### Searching crystals that contain yttrium for a chosen maximum zone-centre phonon frequency without LO shift

The question here is which of 9 crystals that contain yttrium has a maximum zone-centre phonon frequency without LO shift of 628 cm⁻¹, within 20 cm⁻¹. The maximum zone-centre phonon frequency without LO shift is calculated one candidate at a time with PET-MAD-S 1.6 in UPET 0.3.1. The mean atomic mass of each candidate is already known and is listed in the table below.

| candidate | structure | mean atomic mass (u) |
|---|---|---|
| Y2PCl3 | P4/mmm | 53 |
| LuYZnOs | F-43m | 130 |
| Sr2YTaF12 | C222 | 42 |
| YAg2Te2F | Cmmm | 96 |
| YAl2InAs4N8 | Cm | 42 |
| YScInN3 | C2/m | 48 |
| YAlIn2N4 | Cm | 50 |
| Y5Si3B | P6_3/mcm | 60 |
| YAl2Ga3N6 | P3m1 | 36 |

For crystals that contain yttrium, previous calculations suggest that a higher mean atomic mass usually goes together with a smaller value of the maximum zone-centre phonon frequency without LO shift. The search made use of this trend.

1. The first calculation is for YAl2Ga3N6 and gives 840 cm⁻¹.
2. The result lies above the target, so Y5Si3B is tried next, as its mean atomic mass is higher (60 u). It gives 414 cm⁻¹.
3. A linear estimate points to a mean atomic mass of about 48 u. Among the remaining crystals, YScInN3 is closest (48 u). For it, 624 cm⁻¹ is found.

YScInN3 reaches the target, with a value of 624 cm⁻¹. In total, three runs were needed.